Question: which of these 11 crystals that contain gallium reaches an elastic constant C12 of 51 GPa, within 5 GPa? I answer it by calculating candidates one by one with MACE-MPA-0 in MACE.

I start from the mean nearest-neighbour distances found in earlier calculations, listed here for each candidate.

```
candidate          mean nearest-neighbour distance (Å)
Al2GaCu2 (P3m1)                                   2.47
GaIn2As3 (P3m1)                                   2.59
Al2GaInO6 (P-6m2)                                 1.99
Ba2GaOsO6 (Fm-3m)                                 2.19
AlGaS3 (R32)                                      2.41
Mn2GaAu (P4/mmm)                                  2.69
HfGa2Co2 (I4/mmm)                                 2.45
AlGa2InO6 (P-3m1)                                 1.98
Ca2GaOsO6 (Fm-3m)                                 2.11
NaGa3 (Fm-3m)                                     2.98
GaIn3S6 (R3)                                      2.51
```

I choose using a trend from earlier results for crystals that contain gallium: where the mean nearest-neighbour distance is larger, the elastic constant C12 is mostly lower. First I calculate Al2GaInO6: 256 GPa. The value is too high, so the next candidate is NaGa3, with a larger mean nearest-neighbour distance of 2.98 Å. It yields 38 GPa. To bring the value up I need a smaller mean nearest-neighbour distance, so I calculate Mn2GaAu (2.69 Å) and find 109 GPa. Answer: no match found. Going by the results so far and the rule I followed, the mean nearest-neighbour distance of the wanted crystal should lie between 2.69 Å and 2.98 Å. No untried candidate falls in this interval. The nearest value came from NaGa3, with 38 GPa.